Which of 17 crystals of the CsCl type has an elastic constant C12 of 66.66 GPa, within 6.00 GPa? To answer this, the elastic constant C12 is computed for each candidate in turn, with PET-OMat-S in UPET 0.3.1. Earlier calculations give the following values of mean nearest-neighbour distance for the candidates.

```
candidate,mean nearest-neighbour distance (Å)
ZnCo,2.4943
SrHg,3.4750
MgAg,2.8872
InCo,2.7060
VRu,2.6031
CuAg,2.6795
NiSi,2.4446
ErZn,3.0619
GdIn,3.2938
AlNi,2.4992
CdAg,2.9380
AlFe,2.4899
InCu,2.8398
TaCu,2.6972
ScAg,2.9767
TaNb,2.8736
FePt,2.6420
```

In selecting candidates, use was made of the observation that crystals of the CsCl type with a larger mean nearest-neighbour distance mostly have a lower elastic constant C12, according to earlier results. The search begins with NiSi, which gives 171.34 GPa. To lower the result, a candidate with a larger mean nearest-neighbour distance is selected: ScAg (2.9767 Å), giving 70.57 GPa. Its value lies within the tolerance, and it is thus the crystal sought.